The task is to find the pressure that gives CsAgO (I4/mmm) a band gap of 1.13 eV within 0.01 eV. Each run is a PBEsol calculation in VASP. The set of possible settings is fixed: 0, 2, 4 and 6 GPa.

Starting at 2 GPa, the result is 1.35 eV. The result lies above the target, so a second point is needed to find the direction. At 0 GPa the value is 1.42 eV. The direction was wrong. A run on the other side, at 4 GPa, gives 1.24 eV. From the last two runs, a linear estimate lands at about 6.4 GPa. At 6 GPa, the closest setting available, the result is 1.13 eV. With this result inside the tolerance, the search is complete after four runs.